This section seeks the pressure that brings the effective electron mass of Ga4As3P (P3m1) to 0.042 mₑ, within 0.005 mₑ. The calculations are done with PBE in CP2K 2026.2. Within this work, runs are possible at 0, 1.5, 3, 4.5 and 6 GPa and at no other settings.

The first run, at 6 GPa, gives 0.134 mₑ. A value that is too high at an end of the range leaves just one direction to go. So the search moves to 4.5 GPa. This run gives 0.101 mₑ. Linear estimation from the last two runs gives about 1.8 GPa. Of the available settings, 1.5 GPa lies nearest, and it yields 0.041 mₑ. Since this result is close enough to the target of 0.042 mₑ, the search ends.